Finding the pressure that gives AlP (zinc blende) the wanted maximum zone-centre phonon frequency without LO shift

The task is to find the pressure at which the maximum zone-centre phonon frequency without LO shift of AlP (zinc blende) reaches 439 cm⁻¹, within 2 cm⁻¹. We answer this with PBEsol calculations in VASP. Runs can only be done at the following settings: 0, 1.5, 3 and 6 GPa.

At 0 GPa, our first calculation gives 434 cm⁻¹.

The first run, at the outermost setting, gave a value that is too low. With that, the search can only move in one direction. Next comes 1.5 GPa, with a result of 443 cm⁻¹.

No available setting hits the target. The settings 0 GPa and 1.5 GPa are neighbours, and 439 cm⁻¹ falls between their results without either coming close enough. The best we have is 1.5 GPa, which gives 443 cm⁻¹. Interpolating linearly between them, the target would be reached at about 0.8 GPa.